Using PBEsol as run in the unnamed plane-wave code, calculations are performed for In2Ag (I4/mcm) at several values of the pressure until its density lies within 0.020 g/cm³ of 9.048 g/cm³. For this question, the available settings are 0, 1, 2 and 4 GPa. Runs at any setting in between cannot be made.

The initial run is made at 0 GPa and gives 8.578 g/cm³. Pressure raises the density, as is known from physics. With the current value too low, this fixes the side on which the next setting lies, and 2 GPa was therefore run. Its result was 8.820 g/cm³. A linear estimate from the last two points puts the target at roughly 3.9 GPa. The next run is therefore made at 4 GPa, the nearest available setting, and gives 9.034 g/cm³. This is close enough to the target to end the search, which took three runs in total.